Question: at which pressure does the minimum direct gap of AlB3PN3 (Pmm2) reach 1.23 eV, within 0.02 eV? Answered by calculations with LDA in ABINIT 10.8.3. All structures had been relaxed with PBE+D3(BJ) prior to the calculations. The calculations can be done at 0, 1.5, 3 and 4.5 GPa and at no other settings.

Initial setting 1.5 GPa. Result: 1.36 eV. Too high. One run does not show which way to go, so a second run at 4.5 GPa: 1.08 eV. A straight line through the last two runs reaches the target at about 2.9 GPa. Nearest available setting 3 GPa: 1.22 eV. That meets the target 1.23 eV within tolerance. Search stopped after three runs.